### A survey of crystals of space group R-3m for a chosen elastic constant C33

Which of 8 crystals of space group R-3m has an elastic constant C33 of 406 GPa, within 10 GPa? To find out, the elastic constant C33 is calculated for one candidate at a time with MACE-MPA-0 in MACE 0.3.16. The mean nearest-neighbour distance of every candidate is already known from earlier calculations, as the following table shows.

| candidate | mean nearest-neighbour distance (Å) |
|---|---|
| MgAl | 2.9725 |
| Ga2TeS | 2.7831 |
| ZrV4N5 | 2.0752 |
| TiMo3N4 | 2.1538 |
| Fe5Pd3Pt2 | 2.6230 |
| CuAg | 2.7535 |
| CoCu | 2.5009 |
| VCdN2 | 2.1471 |

For crystals of space group R-3m, earlier results suggest that the mean nearest-neighbour distance and the elastic constant C33 tend to move in opposite directions: a larger mean nearest-neighbour distance mostly comes with a lower elastic constant C33. This guides the choice of candidates.

We start with MgAl, for which the calculation gives 106 GPa. Since the value lies below the target, we turn to a crystal with a smaller mean nearest-neighbour distance, namely TiMo3N4 with 2.1538 Å, and obtain 404 GPa. Because this result meets the target of 406 GPa within the tolerance, this crystal is the one the search was after.